Which of 15 crystals with the cubic perovskite structure has a minimum direct gap of 5.927 eV, within 0.300 eV? The minimum direct gap is calculated with G0W0@PBE in VASP, one candidate at a time. Before these calculations, all structures were relaxed with a different method, PBEsol. For all candidates, the mean atomic mass is known in advance:

| candidate | mean atomic mass (u) |
|---|---|
| LiCdF3 | 35 |
| TlPbI3 | 158 |
| CsMgF3 | 43 |
| CsGeBr3 | 89 |
| LiNbO3 | 30 |
| SrHfS3 | 72 |
| CsPbBr3 | 116 |
| CsCaH3 | 35 |
| MgAgF3 | 38 |
| RbPbBr3 | 106 |
| CsCdCl3 | 70 |
| MgTiO3 | 24 |
| RbSnI3 | 117 |
| CsPbF3 | 79 |
| SrHfO3 | 63 |

Among crystals with the cubic perovskite structure, a higher mean atomic mass mostly goes with a smaller minimum direct gap, as earlier results show. The search uses this to pick candidates.

The first candidate is LiCdF3, with a minimum direct gap of 7.444 eV. The result is too high. With a higher mean atomic mass of 63 u, SrHfO3 is next and gives 5.753 eV. This is the crystal sought. It was found after two runs.